Finding the pressure that gives Li (bcc) a set density

The pressure is sought at which the density of Li (bcc) comes to 0.65 g/cm³ (tolerance 0.01 g/cm³). Method: r2SCAN+D4 in VASP 6.6.1. Runs can be made at 0, 1, 2 and 4 GPa only.

Start at 0 GPa, which gives 0.55 g/cm³. The value is too low. Since pressure raises the density, the next setting is 1 GPa, which gives 0.61 g/cm³. Drawing a straight line through the last two results gives roughly 1.7 GPa. The closest setting, 2 GPa, yields 0.64 g/cm³. The target of 0.65 g/cm³ is met within the tolerance, and the search stops here.